For CuCSN (R3m), the biaxial strain in the (10-10) plane is adjusted until the calculated volume per atom lies within 0.020 Å³ of 17.862 Å³. All runs use HSE06 in VASP. The set of permitted settings is restricted to -3, -2, -1 and 0 %.

Run 1: at 0 %, result 18.004 Å³. It is known that stretching a crystal usually gives it more volume. With the present value too high, the next run uses -1 % and gives 17.874 Å³. With this result the target of 17.862 Å³ is reached within the tolerance, and the search stops.